Goal: a density of 4.779 g/cm³ (tolerance 0.040 g/cm³) for GaAlAs2 (P3m1), by adjusting the pressure. Method: r2SCAN in VASP. In this setup, runs are possible only at 0, 2, 4 and 8 GPa.

The first run, at 0 GPa, gave 4.482 g/cm³. The value so far is too low. Since pressure raises the density, I moved to 2 GPa, which gave 4.597 g/cm³. A straight line through the last two runs reaches the target at about 5.2 GPa. The nearest available setting is 4 GPa, which gave 4.703 g/cm³. The value moved the right way, but not enough. The next run, at 8 GPa, gave 4.897 g/cm³. I found no setting that gives 4.779 g/cm³ within the tolerance. The settings 4 GPa and 8 GPa are adjacent, and their results lie on either side of the target without reaching it. Of the two, 4 GPa comes closest with 4.703 g/cm³. Interpolating linearly, the target would be reached at about 5.6 GPa.